At which biaxial strain in the (100) plane does the density of MnFeNi5Pt (P4/mmm) come to 10.889 g/cm³? The tolerance is 0.007 g/cm³. Runs are done with PBEsol in GPAW 26.7.0. Calculations can be done for -1.5, -1, -0.5 and 0 % and for no other settings.

Starting point: 0 %. Result: 10.841 g/cm³. The value so far is too low. It is known that stretching a crystal usually lowers its density. So the next setting is -1 %. It gives 10.936 g/cm³.

The last two points on a straight line give about -0.51 % for the target. The run goes to -0.5 %, the nearest option, and gives 10.888 g/cm³. This is close enough. The search is complete after three runs.